## Looking through crystals that contain titanium for a given density of states near the Fermi level

I am looking for a crystal among 12 crystals that contain titanium whose density of states near the Fermi level is 0.340 states/eV per atom, within 0.030 states/eV per atom. Each candidate is calculated in turn with MS-B86bl in VASP. The mean nearest-neighbour distance of each candidate is known from earlier calculations and is listed below.

```
candidate    structure  mean nearest-neighbour distance (Å)
Ti2TaMo3        P4/mmm                                 2.75
Ba2TiNbO6        Fm-3m                                 2.20
Ti2AlN            R-3m                                 2.28
TiGe              Cmcm                                 2.57
TiN           P6_3/mmc                                 2.03
TiAlCuRh         F-43m                                 2.62
TiAlNiCu         F-43m                                 2.57
Ti2PdSi2        P4/mbm                                 2.46
TiPd7            Fm-3m                                 2.75
TiIr7            Fm-3m                                 2.71
TiRh7            Fm-3m                                 2.69
TiN        zinc blende                                 1.99
```

For crystals that contain titanium, those whose mean nearest-neighbour distance is larger have mostly had a density of states near the Fermi level that is higher as well, according to earlier results. That guides which candidate comes next.

The first candidate is TiAlCuRh, and its density of states near the Fermi level comes out as 0.736 states/eV per atom.

Above target. The next choice is Ti2AlN, with a smaller mean nearest-neighbour distance of 2.28 Å, giving 0.443 states/eV per atom.

A straight line through the last two results puts the target at a mean nearest-neighbour distance of about 2.16 Å. Of those left, Ba2TiNbO6 comes nearest (2.20 Å). It gives 0.224 states/eV per atom.

Summary after three runs: the search found no crystal. With 0.340 states/eV per atom as the target, the search rule and the results in hand place the wanted mean nearest-neighbour distance between 2.20 Å and 2.28 Å, and no remaining candidate has a value there. The closest result was 0.443 states/eV per atom, for Ti2AlN.